## Which biaxial strain in the (0001) plane gives WMoSeS3 (P3m1) the wanted band gap

Goal: find the biaxial strain in the (0001) plane at which the band gap of WMoSeS3 (P3m1) reaches 0.77 eV, within 0.01 eV. Calculations with PBE+D3(BJ) in the unnamed plane-wave code are used to answer this. Of all possible settings, only -1, 0, +1 and +2 % can be used in a run.

The search starts at 0 %, which gives 0.75 eV.

That is too low, and one run does not show which way to move, so a second run goes at +2 %. It gives 0.66 eV.

That step went the wrong way, so the next run is on the other side, at -1 %. It gives 0.77 eV.

That is within tolerance, so the search stops here.